Suppose we want the mean nearest-neighbour distance of Ga3AlAs4 (P-43m) to be 2.4645 Å, give or take 0.0010 Å. What biaxial strain in the (001) plane is needed? Calculations with PET-OMAD-S, using UPET 0.3.1, will tell us. Each calculation has to use one of the settings listed here: -1.2, 0, +1.2 and +2.4 %.

At 0 %, the first run comes out at 2.4551 Å. With the value currently too low, we can use the fact that stretching a crystal usually moves its atoms apart. This points us to +2.4 %, which gives 2.4749 Å.

If we draw a straight line through the last two results, it meets the target at roughly +1.1 %. We therefore run at +1.2 %, the closest available setting, and get 2.4650 Å. That is close enough to the target of 2.4645 Å, and we can stop.

Here, in order, is the full list of runs that we have just worked through.

```
strain (%)	mean nearest-neighbour distance (Å)
0	2.4551
2.4	2.4749
1.2	2.4650
```